**On the pressure required for a given band gap of SnPbO3 (cubic perovskite)**

At what pressure does the band gap of SnPbO3 (cubic perovskite) reach 2.93 eV, to within 0.03 eV? This question is addressed here by calculations with G0W0@PBE in VASP. Prior to these calculations, all structures were relaxed with PBEsol. The set of settings at which calculations were possible is limited to 0, 2, 4 and 8 GPa.

The starting point is 0 GPa, for which the calculation returns 2.74 eV. A value that is too low at an extreme setting leaves only one direction open. Accordingly, 2 GPa was examined next, and it gave 2.92 eV. With this result inside the tolerance, the search is complete after two runs.